Goal of this workflow: among 12 crystals that contain cobalt, find one whose mean nearest-neighbour distance is within 0.01 Å of 2.63 Å. The candidates are calculated one at a time in MACE at the MACE-MPA-0 level.

Each candidate's mean atomic mass is available from the outset and is listed below.

| candidate | structure | mean atomic mass (u) |
|---|---|---|
| TaCo2Ag | P4/mmm | 102 |
| Al3Co2Cu3 | P-6m2 | 49 |
| La2CoO4 | I4/mmm | 57 |
| TiNb3Co8 | P-4m2 | 67 |
| CoAg3 | Cu3Au type | 96 |
| MnFe2Co3Ni2 | Pmmm | 58 |
| Co2Pt3Rh | P4/mmm | 134 |
| GaCo | CsCl type | 64 |
| CoPd3Te2Se2 | P3m1 | 99 |
| CoNi3Pd2 | C2 | 75 |
| Mn3GaCo4 | P4/mmm | 59 |
| Co2NiSi6 | Cmmm | 38 |

In earlier results for crystals that contain cobalt, the mean nearest-neighbour distance was mostly larger where the mean atomic mass was higher. We use that to pick the next candidate.

1. To begin, we calculate Co2Pt3Rh and obtain 2.66 Å.
2. Too high, so we pick a candidate with a lower mean atomic mass. TaCo2Ag has 102 u and gives 2.63 Å.

Since the value is within the tolerance, this is the crystal the search was meant to find.